The question considered is which strain along [110] under uniaxial stress brings the volume per atom of Sn (diamond) to 34.20 Å³, with a tolerance of 0.02 Å³. It is answered by GFN1-xTB calculations in tblite. Results exist for the settings -3, -2, -1 and 0 % only. Intermediate settings were not computed.

The search begins at 0 %, where the result is 34.43 Å³. As stretching a crystal usually gives it more volume, and the value obtained so far was too high, the search continued with -1 %. The result was 34.32 Å³. A straight line through the last two runs reaches the target at about -2.1 %. The nearest available setting is -2 %, which gives 34.19 Å³. This is within the tolerance, and the search ends here.